**Searching crystals that contain molybdenum for a given volume per atom**

The question addressed here is which of 11 crystals that contain molybdenum reaches a volume per atom of 20.5 Å³, allowing a deviation of 0.4 Å³. Candidates were calculated singly with LDA in CP2K. The following table gives the previously known mean atomic mass for every candidate.

| candidate | structure | mean atomic mass (u) |
|---|---|---|
| MoSnTe4 | P2/m | 121 |
| Mo2Se3S | Imm2 | 77 |
| CoNiMo2 | Pmmm | 77 |
| Al4CuMo | I4/mmm | 45 |
| Mo2SeS3 | Pm | 61 |
| ZrCr2MoN4 | P-3m1 | 43 |
| MoTeS | R3m | 85 |
| Mo2TeSe2S | R3m | 85 |
| Mo4Se5S3 | P3m1 | 73 |
| MoSbBr | P-6m2 | 99 |
| VMoGe4 | Cmme | 73 |

Within crystals that contain molybdenum, the mean atomic mass and the volume per atom have mostly risen together in earlier results, those with a higher mean atomic mass having a larger volume per atom. The next candidate is chosen accordingly.

Starting with MoSnTe4, the result is 27.8 Å³.

To lower the result, a candidate with a lower mean atomic mass is needed. Mo2TeSe2S, at 85 u, gives 20.1 Å³.

This is the crystal that was looked for, and the search concludes after two runs.